**Finding the biaxial strain in the (0001) plane that gives GaInP2 (P3m1) a desired minimum direct gap**

For GaInP2 (P3m1), the biaxial strain in the (0001) plane is sought at which its minimum direct gap comes to 1.024 eV, within 0.020 eV, by means of r2SCAN calculations performed with VASP 6.6.1. Calculations are available only at -2.4, -1.2, 0, +1.2 and +2.4 %, so the answer can be given only in terms of these settings.

The search begins at -2.4 %, where the calculation yields 1.177 eV. With the first run at one end of the range producing a value that was too high, only settings lying on one side were left to examine. Of these, -1.2 % came next, and the result was 1.119 eV. A linear estimate based on the last two runs puts the target near +0.8 %. Since the closest setting available is +1.2 %, the run is made there, with a result of 0.914 eV. Drawing a straight line through the two most recent runs places the target at roughly -0.1 %, so the next run is made at the nearest available setting, 0 %, and gives 1.026 eV. This falls within the tolerance around the target of 1.024 eV, so the search closes after four runs.